To find where the Fermi velocity of GaBAsN (P3m1) equals 10.81 ×10⁵ m/s within 0.02 ×10⁵ m/s, we vary the pressure and calculate each setting with r2SCAN in GPAW. All crystal structures are relaxed beforehand with rev-vdW-DF2. We compute this quantity only at 0, 0.5, 1 and 1.5 GPa.

The first run, at 0 GPa, gives 10.68 ×10⁵ m/s. Because the first run sits at an extreme setting and its value falls short of the target, every remaining candidate lies on one side. The next run uses 0.5 GPa and yields 10.76 ×10⁵ m/s.

From a linear estimate, the target lies at about 0.81 GPa. The nearest setting we can use is 1 GPa, and it yields 10.85 ×10⁵ m/s. The results for 0.5 GPa and 1 GPa enclose the target of 10.81 ×10⁵ m/s, but the available settings do not allow a closer approach. The nearest result comes from 1 GPa and equals 10.85 ×10⁵ m/s. Linear interpolation gives an estimate of about 0.78 GPa for the target.

The following table collects every run in the order we carried it out.

| pressure (GPa) | mean Fermi velocity (×10⁵ m/s) |
|---|---|
| 0 | 10.68 |
| 0.5 | 10.76 |
| 1 | 10.85 |